The task is to find, among 9 crystals that contain titanium, one with a degree of spin polarisation near the Fermi level of 91 % ± 3 %. Candidates are calculated one by one with PW91 in SIESTA. The geometries come from an earlier relaxation with PBE. The mean atomic mass of each candidate is listed below. These values are already known.

\begin{tabular}{lr}
\hline
candidate & mean atomic mass (u) \\
\hline
TiTaO4 (I-4m2) & 49 \\
BaHfTi2O6 (R32) & 51 \\
TiCoCu2 (Pmmm) & 58 \\
TiVO4 (I-4m2) & 27 \\
TiNbO4 (I-4m2) & 34 \\
TiVO4 (Cmmm) & 27 \\
ScTiO3 (R-3c) & 28 \\
TiMoN2 (P3m1) & 43 \\
Ti2CrN3 (Immm) & 32 \\
\hline
\end{tabular}

Earlier results on crystals that contain titanium give a trend. Where the mean atomic mass is higher, the degree of spin polarisation near the Fermi level is mostly lower. The choice of candidate follows it.

1. The search starts with TiVO4 (I-4m2). The result is 98 %.
2. This is above the target. A candidate with a higher mean atomic mass is needed, and ScTiO3 (28 u) is chosen. It gives 92 %.

This crystal matches the target. The search ends after two runs.